Step by step: choosing the strain along [11-20] under uniaxial stress for a wanted volume per atom in MgZnO2 (P3m1)

Using PET-OMAD-S in UPET, we will search for the strain along [11-20] under uniaxial stress at which the volume per atom of MgZnO2 (P3m1) comes to 11.910 Å³, allowing a deviation of 0.006 Å³. In this tutorial, the only settings we can run are -3, -1.5, 0, +1.5 and +3 %.

To begin, a run at 0 % yields 11.859 Å³. So far the value is too low. Since stretching a crystal usually gives it more volume, the next setting should lie on the side this points to, so we try +1.5 %. It gives 11.897 Å³. That moved toward the target but fell short. The next run is at +3 %, further along, and gives 11.925 Å³. Since +1.5 % and +3 % are neighbouring settings and their results lie on opposite sides of 11.910 Å³, there is nothing in between to try, and neither result is within the tolerance. The best we can report is +1.5 %, with 11.897 Å³. Linear interpolation between the two gives about +2.2 % as the point where the target would be reached.